Tuning the mean nearest-neighbour distance of FeCO3 (R-3c) by shear strain between [1-100] and [0001]

The question here concerns FeCO3 (R-3c): for what shear strain between [1-100] and [0001] is its mean nearest-neighbour distance equal to 1.4587 Å, within 0.0006 Å? I address it with PBEsol, as implemented in VASP. Calculations are available only at the following settings: 0, +2.25, +4.5 and +6.75 %.

The run at +4.5 %, with which I began, gives 1.4509 Å. This is too low. Since one run does not tell me in which direction to move, I made a second run at 0 %, which gives 1.4586 Å. The result falls within the tolerance, and two runs were enough to reach it.